Which of 12 elemental crystals has an elastic constant C44 of 58.20 GPa, within 3.00 GPa? We calculate the elastic constant C44 with SevenNet-0 in SevenNet, one candidate at a time. We start from the mean nearest-neighbour distance of each candidate, which earlier calculations have already provided:

```
candidate	structure	mean nearest-neighbour distance (Å)
Li	bcc	2.97
Bi	Pm-3m	3.28
Ag	fcc	2.95
Al	hcp	2.85
Pt	fcc	2.81
Pd	fcc	2.80
Ca	bcc	3.78
Mg	bcc	3.09
Au	fcc	2.95
Al	P6_3/mmc	2.85
Bi	bcc	3.46
Si	diamond	2.37
```

Earlier results for elemental crystals show that those with a larger mean nearest-neighbour distance mostly have a lower elastic constant C44. We use this to guide the choice of the next candidate. The search starts with Ca, which gives 11.92 GPa. That is too low. Moving to a smaller mean nearest-neighbour distance, we take Mg, whose mean nearest-neighbour distance is 3.09 Å. Its result is 16.03 GPa. The value falls short of the target, so we go to a smaller mean nearest-neighbour distance. For Si (mean nearest-neighbour distance 2.37 Å), the result is 57.89 GPa. This result meets the tolerance, so this crystal is the one we wanted.